We want the pressure at which MnBi (NiAs type) has a mean nearest-neighbour distance of 2.7872 Å. A deviation of up to 0.0040 Å is acceptable. The calculations use PBEsol in VASP. Runs are available only at 0, 1.5, 3, 4.5 and 6 GPa.

The search starts at 0 GPa, which gives 2.8159 Å.
At this point the value is too high. A known fact helps here: pressure usually brings the atoms closer together. It points the search toward 1.5 GPa. The value for 1.5 GPa is 2.7952 Å.
We moved in the right direction, but too little. The next setting, 4.5 GPa, goes further. The result is 2.7585 Å.
The target lies between the results at 1.5 GPa and 4.5 GPa. So the next run is at 3 GPa, between the two. It gives 2.7757 Å.
The search ends without a match. Settings 1.5 GPa and 3 GPa sit next to each other. Their results enclose 2.7872 Å. Neither is close enough. The best run is 1.5 GPa, giving 2.7952 Å. A linear estimate places the target at about 2.1 GPa.